Screening films that contain cobalt for a target maximum atomic spin moment

Which of 11 films that contain cobalt has a maximum atomic spin moment of 2.090 μB, within 0.040 μB? The candidates were calculated one at a time with r2SCAN in VASP 6.6.1 to answer this. The calculations start from structures that had already been relaxed with PBE. The table below lists the density of states near the Fermi level of each candidate, as known from earlier calculations.

```
candidate        crystal structure                     film  DOS within 0.2 eV of the Fermi level (states/eV per atom)
Al2Co3Ge(100)                    –   8 Å, Ge at the surface                                                       0.57
CoCu(11-20)                   R-3m                    7.5 Å                                                       0.62
SrCo2As2(101)               I4/mmm                    3.8 Å                                                       0.62
CoRuSi2(100)                  P2_1                    9.2 Å                                                       0.42
AlCoCu(110)           half-Heusler                    3.9 Å                                                       0.55
Co2Ir4P3(111)                    –  10 Å, Co at the surface                                                       0.58
Fe2CoNi2(100)                    –   7 Å, Co at the surface                                                       0.90
CoNiCu(010)                   Imm2                    3.6 Å                                                       0.66
Co2Cu4Ag(100)                 C2/m                   10.5 Å                                                       0.63
Co2PtRuSi4(100)                  –   9 Å, Pt at the surface                                                       0.35
CoNiCuSn(010)               P2_1/m                    4.3 Å                                                       0.69
```

Among films that contain cobalt, a higher density of states near the Fermi level has mostly gone along with a larger maximum atomic spin moment in earlier results, which served as a guide in this search.

Starting with Co2PtRuSi4(100), the calculation yields 1.009 μB. As the result falls short of the target, CoNiCuSn(010), with a higher density of states near the Fermi level of 0.69 states/eV per atom, is calculated next and gives 1.930 μB. The value is too low, which points to a crystal with a higher density of states near the Fermi level, and Fe2CoNi2(100), whose density of states near the Fermi level is 0.90 states/eV per atom, yields 3.069 μB. Taken together, the results so far and the rule guiding the search place the sought crystal at a density of states near the Fermi level between 0.69 states/eV per atom and 0.90 states/eV per atom. None of the untried candidates falls in that interval, so the search ends here without a match. The nearest result was that of CoNiCuSn(010), at 1.930 μB.